The search concerns ZnCdHgS3 (P3m1) and asks which biaxial strain in the (0001) plane brings its mean nearest-neighbour distance to 2.398 Å, within 0.002 Å. The answer is obtained from Stillinger-Weber calculations in LAMMPS 22 Jul 2025. Calculations are available only at -3.6, -2.4, -1.2 and 0 %.

A first calculation at 0 % yields 2.427 Å. So far the result is too high. It is known that stretching a crystal usually moves its atoms apart. The search therefore moves to -2.4 %, and the result there is 2.406 Å. A linear estimate from the last two runs places the target at about -3.3 %. The run is made at -3.6 %, the nearest available setting, and gives 2.397 Å. This lies within the tolerance, and no further runs are required.